The question is which of 11 crystals of three elements has a minimum direct gap of 3.23 eV, within 0.10 eV. I calculated the minimum direct gap for one candidate at a time, with RPBE in VASP. The structures were not relaxed with the method used here. That step was done with LDA. Each candidate's mean atomic mass is already available. I list them below.

\begin{tabular}{lr}
\hline
candidate & mean atomic mass (u) \\
\hline
WPbO4 (I4\_1/a) & 75.84 \\
ZrWO5 (I4mm) & 50.72 \\
Ga2InAs3 (Imm2) & 79.84 \\
Cd8SeS7 (P3m1) & 75.17 \\
Pb5SeS4 (I4/mmm) & 124.32 \\
Y2CdSe4 (spinel) & 86.59 \\
TaVO5 (Pm) & 44.56 \\
Zn8SeS7 (P3m1) & 51.65 \\
Mg8SeS7 (P3m1) & 31.11 \\
WSnO5 (I4mm) & 54.65 \\
HfWO5 (I4mm) & 63.19 \\
\hline
\end{tabular}

Earlier results tell us something about crystals of three elements. When the mean atomic mass is higher, the minimum direct gap is mostly smaller. I relied on that. I started with Zn8SeS7, which gives 2.01 eV. Too low, so I picked Mg8SeS7, whose mean atomic mass is lower at 31.11 u. Its result is 3.16 eV. This is the one. The search among the crystals stops here.